Question: which of 11 crystals with the zinc-blende structure reaches a lattice parameter a of 5.770 Å, to within 0.060 Å? Candidates are run one after another with SevenNet-l3i5 in SevenNet 0.13.0.

The candidates and their known values of mean atomic mass are listed below.

\begin{tabular}{lr}
\hline
candidate & mean atomic mass (u) \\
\hline
GaN & 41.87 \\
MnSb & 88.35 \\
BAs & 42.87 \\
InP & 72.90 \\
PtSi & 111.58 \\
AlN & 20.49 \\
ZnSe & 72.18 \\
GaSb & 95.74 \\
BeTe & 68.31 \\
AlAs & 50.95 \\
CuI & 95.22 \\
\hline
\end{tabular}

Since earlier results for crystals with the zinc-blende structure show a higher mean atomic mass mostly going with a larger lattice parameter a, the search follows that pattern when choosing candidates.

1. The search begins with CuI, at 6.055 Å.
2. The result is above the target, so the next candidate should have a lower mean atomic mass. MnSb, with 88.35 u, comes out at 6.194 Å.
3. Against the rule of thumb, MnSb moved the result away from the target. The mean atomic mass clearly isn't the whole story, so the search goes on. Since that is too high, we pick BeTe, whose mean atomic mass is lower at 68.31 u. Its result is 5.668 Å.
4. From the last two results, a straight line suggests a mean atomic mass of roughly 72.20 u. We try ZnSe (72.18 u), the nearest remaining, and get 5.740 Å.

So this is the crystal we were looking for.